**The density of GaFeSb2O6 (R3) and the biaxial strain in the (0001) plane needed to reach a given value**

Our aim is to find the biaxial strain in the (0001) plane at which GaFeSb2O6 (R3) has a density of 6.3 g/cm³, within 0.1 g/cm³. To this end we carry out a series of SevenNet-0 calculations in SevenNet. The only settings at which we can run the calculation are -4.5, -3, -1.5 and 0 %.

The first run, at 0 %, gives 5.9 g/cm³.

To correct a value that is too low, we use the fact that stretching a crystal usually lowers its density. It points to -3 % as the next setting, for which we find 6.3 g/cm³.

That falls within the tolerance, so no further runs are needed, and the search is complete after two runs.